### Tuning the uniaxial stress of Ba2HfTiO6 (P4/mmm) by changing the strain along [100] under uniaxial stress

For Ba2HfTiO6 (P4/mmm), we looked for the strain along [100] under uniaxial stress at which the uniaxial stress was 2.5 GPa, give or take 0.5 GPa. We ran PET-MAD-S 1.6+D3(BJ) in UPET 0.3.1 at one setting after another. We restricted ourselves to -1.6, -0.8, +0.8 and +1.6 %, because no calculations could be carried out at any other setting.

The first run, at -1.6 %, gave -5.0 GPa.

We were too low at this stage. Since more stretching needs more tensile stress, we moved to +0.8 %, on the side that should correct this. That run gave 2.2 GPa.

This met the target of 2.5 GPa within the tolerance, so we stopped.